**Finding the pressure at which WS3 (P4/nmm) reaches a target lattice parameter c**

At which pressure does the lattice parameter c of WS3 (P4/nmm) reach 5.164 Å, within 0.050 Å? This question is answered by calculations with LDA in SIESTA 5.4.2. Runs are available at 0, 1.5, 3 and 6 GPa and at no other settings.

At 0 GPa, the calculation yields 5.514 Å. Because the current value is too high and pressure usually shortens the lattice parameters, the setting is moved accordingly. The run at 1.5 GPa gives 5.306 Å. A straight line through the last two runs reaches the target at about 2.5 GPa. The nearest available setting is 3 GPa, which gives 5.156 Å. The result falls within the tolerance, and the search stops after three runs.